### Tuning the volume per atom of Sr2VIrO6 (I4/m) through the biaxial strain in the (110) plane

It is to be determined at which biaxial strain in the (110) plane a volume per atom of 12.33 Å³ ± 0.02 Å³ is obtained for Sr2VIrO6 (I4/m). PBE calculations are run in VASP for this. No settings other than 0, +1, +2 and +3 % are accessible for the runs.

First, 0 % is tried. This gives 12.06 Å³. Because stretching a crystal usually gives it more volume, a value that is too low indicates on which side the next setting should lie. The setting +2 % was taken and yielded 12.34 Å³. The result lies close enough to the target, and no further runs are needed. In total, two runs were made.